For ZrHfO4 (Pc), we vary the biaxial strain in the (100) plane and calculate the mean nearest-neighbour distance with PBEsol in SIESTA until it meets 2.0716 Å, within 0.0008 Å. We can run calculations only at -2, -1, 0, +1 and +2 %.

The search begins at 0 %, with a result of 2.0758 Å. Because stretching a crystal usually moves its atoms apart, a result that is too high points to -2 % as the next setting. That run gives 2.0680 Å.

A straight line through the last two runs reaches the target at about -1.1 %. The nearest available setting is -1 %, which gives 2.0717 Å. That is within the tolerance, which ends the search after three runs.

All runs described above appear in the table below, in the order in which they ran.

| strain (%) | mean nearest-neighbour distance (Å) |
|---|---|
| 0 | 2.0758 |
| -2 | 2.0680 |
| -1 | 2.0717 |